### Finding the right thickness of a film with (110) faces for the mean nearest-neighbour distance of RuSi (CsCl type)

You wanted to know what thickness of a film with (110) faces brings the mean nearest-neighbour distance of RuSi (CsCl type) to 2.4896 Å, give or take 0.0002 Å. I ran PET-OMat-S calculations in UPET to find out. The calculations can only be run at 6.2, 8.2, 10.3 and 12.4 Å.

The first run, at 10.3 Å, gave 2.4902 Å. Since the result is above the target and one run says nothing about the direction, I ran a second calculation at 6.2 Å, which came to 2.5061 Å.

Since the last step took the value further from the target, I switched to 12.4 Å, on the other side, which gave 2.4897 Å. That falls within the tolerance, so no further runs were needed.